The question is which strain along [11-20] under uniaxial stress gives V2AlC (P6_3/mmc) a density of 4.96 g/cm³, allowing 0.01 g/cm³. It is settled by PBEsol calculations in VASP. Of all possible settings, only -1.2, 0, +1.2 and +2.4 % are covered by calculations.

A first calculation at 0 % returns 5.00 g/cm³. It is known that stretching a crystal usually lowers its density. With the current value too high, the next run uses +1.2 % and yields 4.96 g/cm³. With 4.96 g/cm³ at +1.2 %, the 4.96 g/cm³ target is reached after two runs.